I looked for a crystal among 16 indium-doped crystals whose change in volume per atom is 2.306 %, allowing 0.200 % either way, using PET-OMat-S in UPET on one candidate at a time.

Below is the distance to the site's neighbours of each candidate, taken from earlier calculations.

```
candidate	crystal structure	defect	mean distance to neighbours (Å)
Ge3Sn2	Cm	In-doped, cell of 30 atoms	2.7192
SnO2	P4_2/mnm	In-doped, cell of 24 atoms	2.1653
Mg2TiSiO6	R3	In-doped, cell of 40 atoms	2.1662
SnSe	rock salt	In-doped, cell of 32 atoms	3.0439
AlMoSi	P3_212	In-doped, cell of 27 atoms	2.7669
Si3Ge3N8	Cc	In-doped, cell of 28 atoms	2.0566
BaTiO3	P6_3/mmc	In-doped, cell of 30 atoms	2.1604
Al4CuPt	I422	In-doped, cell of 24 atoms	3.0863
Sr2NCl	R-3m	In-doped, cell of 28 atoms	2.2984
Nb3Ga3N8	P-6	In-doped, cell of 28 atoms	2.1326
CaIrSi3	I4mm	In-doped, cell of 25 atoms	2.7592
ZnO	zinc blende	In-doped, cell of 32 atoms	2.1166
SiGeSnN4	Cm	In-doped, cell of 28 atoms	2.1829
GaBP2	R3m	In-doped, cell of 28 atoms	2.4383
HfSiC2	R3m	In-doped, +2.25% biaxial strain in the (0001) plane, cell of 28 atoms	2.3415
Li2SiO3	Cmc2_1	In-doped, cell of 36 atoms	2.0622
```

For indium-doped crystals, earlier results suggest that the change in volume per atom is mostly smaller when the distance to the site's neighbours is larger. I pick the next candidate with this in mind.

The first candidate is In-doped Sr2NCl, and its change in volume per atom comes out as −0.831 %. The value falls short, so the next candidate is In-doped Li2SiO3, with the smaller distance to the site's neighbours of 2.0622 Å. I get 5.357 %. Going by a straight line through the last two results, the target lies near a distance to the site's neighbours of 2.1787 Å. The closest remaining candidate is In-doped SiGeSnN4, at 2.1829 Å, which gives 0.572 %. Drawing a straight line through the two most recent results, the target corresponds to a distance to the site's neighbours of roughly 2.1392 Å. Of the candidates left, In-doped Nb3Ga3N8 (2.1326 Å) is nearest, and its result is 2.266 %. The result is close enough to 2.306 %, which makes this the crystal I was after.